**Determination of the pressure at which BaTaTe3 (P6_3/mmc) attains a specified density**

A value of the pressure is sought for which BaTaTe3 (P6_3/mmc) has a density of 7.964 g/cm³, within 0.030 g/cm³. The density is calculated with PBEsol using VASP 6.6.1. Only the settings 0, 1.5, 3 and 4.5 GPa can be used for runs.

The initial run is carried out at 0 GPa and gives 7.495 g/cm³. A value that is too low has been obtained up to this point. Given that pressure raises the density, the next run is made at 1.5 GPa. The result is 7.734 g/cm³. A straight line through the last two runs reaches the target at about 2.9 GPa. The nearest available setting, 3 GPa, gives 7.944 g/cm³. The target of 7.964 g/cm³ is thus reached within the tolerance, and the search ends here.

The following table lists every run mentioned in the preceding text, in the sequence in which the runs were made.

| pressure (GPa) | density (g/cm³) |
|---|---|
| 0 | 7.495 |
| 1.5 | 7.734 |
| 3 | 7.944 |